At which share of Se replaced by Te does the lattice parameter b of ZrSeS (single layer) reach 6.515 Å, within 0.006 Å? Calculations with MACE-MPA-0 in MACE answer this. Runs are possible only at 0, 25, 50 and 75 %.

A run at 50 % comes first. It gives 6.587 Å. This is too high. One run does not show which way to go. A second run at 75 % gives 6.635 Å. The result moved away from the target. Reversing the direction, we run at 25 % and get 6.549 Å. By a linear estimate, the target lies at about 5 %. The next run is at 0 %, the nearest available setting. It yields 6.515 Å. This is close enough to the target of 6.515 Å. The search is complete.